# Which biaxial strain in the (001) plane gives CdF2 (fluorite) the wanted lattice thermal conductivity at 300 K

For CdF2 (fluorite), we vary the biaxial strain in the (001) plane and calculate the lattice thermal conductivity at 300 K with PBEsol in Quantum ESPRESSO until it meets 4.34 W/(m K), within 0.07 W/(m K). Only the settings -1.6, -0.8, 0 and +0.8 % are available for runs.

At 0 %, the first calculation yields 3.90 W/(m K).

The value lies below the target. A single run gives no direction, so we try -0.8 % next and obtain 4.37 W/(m K). The target of 4.34 W/(m K) is met within the tolerance, so no further run is needed.